The question is which of 9 crystals of space group P2 that contain oxygen has a band gap of 1.3 eV, within 0.1 eV. The band gap is calculated with PBE+U in SIESTA 5.4.2, one candidate at a time. For each candidate, the volume per atom was calculated earlier. The table below collects these values.

```
candidate,volume per atom (Å³)
Hf2TiSnO8,13.9
NaInW2O8,12.7
ZrHfTi2O8,13.3
InCuW2O8,12.3
LiInW2O8,12.1
GaCuW2O8,11.3
AlCuW2O8,10.9
ScCuW2O8,11.9
InAgW2O8,13.0
```

Guide for the search: earlier results for crystals of space group P2 that contain oxygen. In these, the band gap is mostly larger where the volume per atom is larger. Run 1: Hf2TiSnO8. Result: 3.2 eV. The last result is too high. A crystal with a smaller volume per atom is next. This is LiInW2O8, with a volume per atom of 12.1 Å³. It gives 2.8 eV. The value lies above the target. So the next candidate should have a smaller volume per atom. GaCuW2O8 is chosen, at 11.3 Å³. Its result is 0.9 eV. The last result is too low. A crystal with a larger volume per atom is next. This is ScCuW2O8, with a volume per atom of 11.9 Å³. It gives 1.3 eV. The tolerance is met. This crystal is the result of the search.